### Candidates for a given transverse speed of sound from crystals of space group Pm

Among 9 crystals of space group Pm, which one has a transverse speed of sound of 1.574 km/s? The tolerance is 0.050 km/s. Candidates are calculated one after another with SevenNet-l3i5 in SevenNet.

For each candidate, the volume per atom is already available from earlier calculations. These values are collected in the following table.

```
candidate,volume per atom (Å³)
HfVNiPt5Si8,15.1
CoPt3Ge4,15.9
TiV3Pd4Si4,14.3
Hf4W2C3N3,11.5
Co3Ni5Si8,12.1
Ni6Ir2Si3Ge,12.2
Al3In5Sb5P3,30.1
PdPtSi,14.7
ZnCd5Se5S,28.1
```

For crystals of space group Pm, earlier results link the volume per atom and the transverse speed of sound. Where the volume per atom is larger, the transverse speed of sound is mostly lower. This guides the selection.

The first candidate is Ni6Ir2Si3Ge. Its transverse speed of sound comes out as 2.023 km/s. The value is above the target. The next candidate needs a larger volume per atom. CoPt3Ge4 has 15.9 Å³ and gives 1.547 km/s. This crystal meets the requirement. The search ends after two runs.